There are 10 crystals of space group P3m1 to choose from, and the one wanted has a minimum optical phonon frequency of 171 cm⁻¹, to within 4 cm⁻¹. Its minimum optical phonon frequency is found by calculations with PET-OMat-S in UPET, done for one candidate after another.

The bulk modulus of each candidate is already known from earlier calculations and is listed in the table below.

| candidate | bulk modulus (GPa) |
|---|---|
| AlWN2 | 234.81 |
| Ga2InAsN2 | 94.26 |
| CdGePN | 75.06 |
| SnPbSbN | 38.30 |
| ZrTiMoN3 | 270.48 |
| AlTlAsP | 55.68 |
| CdCuS2 | 61.90 |
| Sr2SbCl | 22.75 |
| Mg6TeSeS4 | 47.48 |
| TiCuAg2 | 99.58 |

Previous results for crystals of space group P3m1 indicate that the minimum optical phonon frequency is mostly higher where the bulk modulus is higher. This relation guided the search. The first calculation is for Sr2SbCl and gives 64 cm⁻¹. Since the result is below the target, a crystal with a higher bulk modulus is chosen next. This is AlWN2, whose bulk modulus is 234.81 GPa, and it gives 171 cm⁻¹. This is within the tolerance of the target, so this crystal is the one that was looked for.